**Searching among crystals that contain tin for a crystal with a chosen band gap**

The aim is to find which of 8 crystals that contain tin has a band gap of 1.996 eV, within 0.080 eV, calculating one candidate at a time with PBEsol in GPAW 26.7.0. These results rest on structures relaxed earlier with PBE. Below, each candidate is listed with its known mean atomic mass.

| candidate | mean atomic mass (u) |
|---|---|
| Sn3N4 (P6_3/m) | 58.88 |
| Cd2SnF6 (Cmmm) | 50.84 |
| Si6Sn5C (Cm) | 64.51 |
| GeSn3O8 (P3) | 46.40 |
| HfSiSn2O8 (C2) | 47.67 |
| PbSnS2 (Pmm2) | 97.51 |
| SnO2 (I4_1/amd) | 50.24 |
| Si3Ge2SnC2 (P3m1) | 46.53 |

For crystals that contain tin, earlier results indicate that band gap mostly falls where mean atomic mass is higher. The search uses this to pick candidates.

1. The search begins with HfSiSn2O8, which gives 3.080 eV.
2. Too high. Next is Si6Sn5C, whose mean atomic mass of 64.51 u is higher, with a result of 0.000 eV.
3. Next, Cd2SnF6 is chosen, since its mean atomic mass of 50.84 u lies nearest to the 53.60 u given by a straight line through the last two results. It gives 1.999 eV.

This crystal is the one that was looked for, and the search ends here.